Screening crystals of two elements for a chosen value of the minimum direct gap

We have 11 crystals of two elements and want one with a minimum direct gap of 0.758 eV, give or take 0.100 eV. The minimum direct gap is obtained from PBE+D3 calculations in PySCF, for one candidate after another. Note for reference: the atomic positions and cells were relaxed with PBEsol before these calculations were run.

For each candidate the mean atomic mass is known in advance, as shown in the following table.

```
candidate             mean atomic mass (u)
Sn3N4 (I-43d)                         58.9
AlSb (zinc blende)                    74.4
InP (wurtzite)                        72.9
BaH2 (P6_3/mmc)                       46.4
ZnS (zinc blende)                     48.7
Rb2Se (antifluorite)                  83.3
SnO2 (rutile)                         50.2
Si3N4 (P6_3/m)                        20.0
ZnS (wurtzite)                        48.7
SiO2 (P3_221)                         20.0
GeO2 (rutile)                         34.9
```

Earlier results for crystals of two elements show that those with a higher mean atomic mass mostly have a smaller minimum direct gap. This guides the choice of the next candidate.

The search begins with Si3N4, which gives 4.456 eV.

The result lies above the target. We therefore move to Sn3N4, with a higher mean atomic mass of 58.9 u, and obtain 0.544 eV.

A straight line through the last two results puts the target at a mean atomic mass of about 56.8 u. Of the candidates left, SnO2 comes nearest (50.2 u), and it gives 0.786 eV.

Since the result lies within the tolerance, this is the crystal sought and no further candidates need checking.